The search concerns InI (Cmcm): which pressure gives a transverse speed of sound of 1.463 km/s, within 0.010 km/s? It is carried out with PBEsol in VASP. Runs can be performed at the following settings only: 0, 1, 2, 3 and 4 GPa.

A first run at 0 GPa gives 1.384 km/s.

The result from the first run, made at one end of the settings, is too low. The search is thus confined to one side, and 1 GPa follows. The value obtained is 1.467 km/s.

This result lies within the tolerance, so no further runs are needed. Total: two runs.

Interpolation between runs puts exactly 1.463 km/s at about 0.95 GPa.